Here there are 12 crystals of space group Pm-3m, and the goal is the one whose maximum zone-centre phonon frequency without LO shift comes to 315.7 cm⁻¹, within 20.0 cm⁻¹. Each candidate is calculated separately with PBEsol, using VASP 6.6.1. From earlier calculations we already know the volume per atom of each candidate, which is listed here:

| candidate | volume per atom (Å³) |
|---|---|
| Hf3MoC4 | 11.610 |
| Ca3ZnO4 | 12.709 |
| V4C3N | 8.663 |
| Y3AlC | 22.642 |
| NbV3C4 | 9.407 |
| Cr3AlN | 10.829 |
| Mg3ZnO4 | 9.447 |
| Mg3ZnS4 | 16.982 |
| Nb3MoN4 | 10.344 |
| Sr3ZnO4 | 15.444 |
| Ba3SrTe4 | 40.556 |
| La3ScN | 26.340 |

So, going by earlier results for crystals of space group Pm-3m, a larger volume per atom mostly means a lower maximum zone-centre phonon frequency without LO shift, and that is how the candidate is chosen.

First up is Mg3ZnO4, which gives 516.6 cm⁻¹. The value lies above the target. A crystal with a larger volume per atom should help, so Y3AlC (22.642 Å³) is next, giving 313.5 cm⁻¹. This is the one we wanted, and the search ends after two runs.